Matching a target density of states near the Fermi level within films with (010) faces

Which of 11 films with (010) faces comes to a density of states near the Fermi level of 0.30 states/eV per atom, give or take 0.03 states/eV per atom? To find out, PBEsol calculations in Quantum ESPRESSO are run for one candidate at a time. The table below lists the mean nearest-neighbour distance for each candidate, taken from earlier calculations.

```json
[
  {"candidate": "ZrHfSi2(010)", "crystal structure": "Pmc2_1", "film": "10.5 Å", "mean nearest-neighbour distance (Å)": 2.55},
  {"candidate": "NiPdSi2(010)", "crystal structure": "Pmn2_1", "film": "10.7 Å", "mean nearest-neighbour distance (Å)": 2.33},
  {"candidate": "TiSi(010)", "crystal structure": "Pnma", "film": "3.6 Å", "mean nearest-neighbour distance (Å)": 2.47},
  {"candidate": "YSc5N6(010)", "crystal structure": "Cmmm", "film": "20.4 Å", "mean nearest-neighbour distance (Å)": 2.21},
  {"candidate": "TaWSi4(010)", "crystal structure": "Cmmm", "film": "8.0 Å", "mean nearest-neighbour distance (Å)": 2.53},
  {"candidate": "HfTaNbC3(010)", "crystal structure": "Imm2", "film": "6.7 Å", "mean nearest-neighbour distance (Å)": 2.18},
  {"candidate": "Sr2CuO3(010)", "crystal structure": "Immm", "film": "5.9 Å", "mean nearest-neighbour distance (Å)": 2.10},
  {"candidate": "PtIrSi2(010)", "crystal structure": "P2_1/m", "film": "7.1 Å", "mean nearest-neighbour distance (Å)": 2.34},
  {"candidate": "AlBPN(010)", "crystal structure": "Cm", "film": "4.6 Å", "mean nearest-neighbour distance (Å)": 1.69},
  {"candidate": "Fe3Co(010)", "crystal structure": "Cmmm", "film": "7.9 Å", "mean nearest-neighbour distance (Å)": 2.39},
  {"candidate": "Ti3CN2(010)", "crystal structure": "C2/c", "film": "13.5 Å", "mean nearest-neighbour distance (Å)": 2.06}
]
```

Among films with (010) faces, a larger mean nearest-neighbour distance has generally gone together with a higher density of states near the Fermi level in earlier results, which helps to decide which candidate to try. The search opens with TiSi(010), for which the result is 0.87 states/eV per atom. The value is too high, which points to a smaller mean nearest-neighbour distance. The next choice, Ti3CN2(010) at 2.06 Å, yields 0.36 states/eV per atom. Since the result lies above the target, the next candidate should have a smaller mean nearest-neighbour distance. The crystal AlBPN(010), with 1.69 Å, gives 0.30 states/eV per atom. The result lies within the allowed deviation from the target, and this crystal ends the search.